## Screening crystals of two elements for a target band gap

The band gap of 11 crystals of two elements is calculated one by one with HSEsol (VASP 6.6.1) until one reaches 1.60 eV within 0.20 eV. Relaxation was done separately, with LDA.

Listed below: candidates and mean atomic mass (known beforehand).

| candidate | structure | mean atomic mass (u) |
|---|---|---|
| HfO2 | rutile | 70 |
| TiO2 | P4_2/mnm | 27 |
| HfO2 | P4_2/mnm | 70 |
| GeO2 | P3_121 | 35 |
| CdTe | rock salt | 120 |
| InSb | zinc blende | 118 |
| Si3Ge | P3m1 | 39 |
| GeTe | R3m | 100 |
| CdSe | wurtzite | 96 |
| SiGe9 | R3m | 68 |
| GeO2 | P4_2/mnm | 35 |

Among crystals of two elements, those with a higher mean atomic mass have mostly had a smaller band gap in earlier results, so the search uses mean atomic mass as a guide.

Start with GeTe: 0.54 eV. Below target, so lower mean atomic mass next: CdSe, mean atomic mass 96 u, gives 1.60 eV. Accepted as the crystal looked for. Total: two runs.